Finding the biaxial strain in the (010) plane at which Cs2Pb2Br5Cl (Fmm2) reaches a given band gap

At what biaxial strain in the (010) plane does the band gap of Cs2Pb2Br5Cl (Fmm2) reach 1.64 eV, within 0.01 eV? To be settled by PBEsol calculations in Quantum ESPRESSO. Possible settings for the runs: -2.4, -1.6, -0.8 and 0 % only.

Run 1, at −2.4 %, gives 1.54 eV.

A value below the target at the end of the range leaves only one direction open. The run with −0.8 % comes next and gives 1.64 eV.

That meets the target of 1.64 eV within tolerance. No further runs needed.